The question is simple: for which share of Mg replaced by Cd does the density of Mg2ZnO3 (P-3m1) come to 6.384 g/cm³, within a margin of 0.200 g/cm³? Calculations with PBEsol in Quantum ESPRESSO supply the answer. The calculations can only be run at a fixed set of settings, however: 0, 25, 50, 75 and 100 %.

We begin at 0 %, which yields 4.732 g/cm³. The search began at an extreme setting, and the result came out too low. That leaves settings on one side only. Trying 50 % next gives 6.489 g/cm³. The result is within the tolerance, so the search finishes after two runs.